Finding the pressure that gives Te (C2/m) a chosen lattice parameter c

PBEsol calculations in GPAW are used to find the pressure at which the lattice parameter c of Te (C2/m) equals 5.687 Å to within 0.002 Å. Runs are available at 0, 0.5, 1 and 2 GPa and at no other settings.

The search opens with a run at 2 GPa, which gives 5.661 Å. The value obtained so far is too low. Since pressure usually shortens the lattice parameters, the next run uses 0.5 GPa, which gives 5.699 Å.

A straight line through the last two runs reaches the target at about 0.97 GPa. The nearest available setting is 1 GPa, which gives 5.688 Å. This is within the tolerance, so the search is complete.

Each of the runs above appears in the table below, in the order it was made.

\begin{tabular}{lr}
\hline
pressure (GPa) & c (Å) \\
\hline
2 & 5.661 \\
0.5 & 5.699 \\
1 & 5.688 \\
\hline
\end{tabular}